The aim was to find the share of Se replaced by S for which the lattice parameter a of VCu3Se4 (P-43m) equals 5.525 Å within 0.010 Å. All runs used r2SCAN in VASP. Calculations are available only at the following settings: 0, 25, 50, 75 and 100 %.

At 50 %, the calculation gives 5.481 Å.

The result is too low. Because one run does not reveal the trend, a further calculation at 0 % was carried out, giving 5.585 Å.

From a linear estimate based on the last two runs, the target should be reached near 29 %. The run at 25 %, the nearest available setting, gives 5.532 Å.

The tolerance is thus satisfied, and the search terminates after three runs.